This entry identifies which of 9 crystals that contain mercury has a minimum direct gap of 1.21 eV, within 0.04 eV. It calculates the minimum direct gap for one candidate at a time with LDA in Elk. The calculations use crystal structures relaxed beforehand with another method, PBE+D3(BJ). Below, the table shows the mean atomic mass of each candidate, available beforehand.

| candidate | structure | mean atomic mass (u) |
|---|---|---|
| Hg3TeS2 | C2 | 132 |
| CdHgBr4 | P-4m2 | 105 |
| CdHgI4 | P-4m2 | 137 |
| HgSe | P3_221 | 140 |
| CdHgCl4 | P-4m2 | 76 |
| HgIBr | P-4m2 | 136 |
| CdHgI2Br2 | Pmm2 | 121 |
| CdHgCl4 | C2/m | 76 |
| SrHgPBr | Pmm2 | 100 |

For crystals that contain mercury, earlier results link a higher mean atomic mass to a smaller minimum direct gap in most cases. The choice of the next candidate follows this trend. A calculation for HgIBr, the first candidate, gives a minimum direct gap of 0.66 eV. Too low. A candidate with a lower mean atomic mass follows, namely CdHgBr4 at 105 u, and yields 1.45 eV. A straight line through the last two results puts the target at a mean atomic mass of about 114 u. Among the remaining candidates, CdHgI2Br2 comes nearest (121 u) and gives 1.19 eV. The crystal therefore fits the target, which ends the search.